This section describes a search over 9 crystals of four elements. The target is an elastic constant C44 of 105 GPa, with a tolerance of 3 GPa, and each elastic constant C44 is computed with LDA in VASP, one candidate at a time.

The candidates and their volume per atom, as known from earlier calculations, are these:

\begin{tabular}{lr}
\hline
candidate & volume per atom (Å³) \\
\hline
CsPbBr2Cl (P4/mmm) & 37.1 \\
Y4AsPS3 (P-6m2) & 23.5 \\
LuTaSi2O8 (I-4m2) & 10.6 \\
SnPbBi2O6 (R3) & 15.1 \\
ScAl2GaO6 (R3) & 9.3 \\
Al2In3AsP4 (R3m) & 23.3 \\
CdPbTeSe (R3m) & 26.9 \\
Ca2ZrPbO6 (P4/mmm) & 13.9 \\
Zn3Cd2Se2S3 (R3m) & 22.0 \\
\hline
\end{tabular}

In crystals of four elements, as earlier results show, the elastic constant C44 mostly decreases as the volume per atom becomes larger. This served as our guide in the search. We start with Zn3Cd2Se2S3, which gives 21 GPa. The result is below the target. We therefore pick ScAl2GaO6, whose volume per atom is smaller at 9.3 Å³, and obtain 107 GPa. This crystal is the one the search was after. Finding it took two runs in total.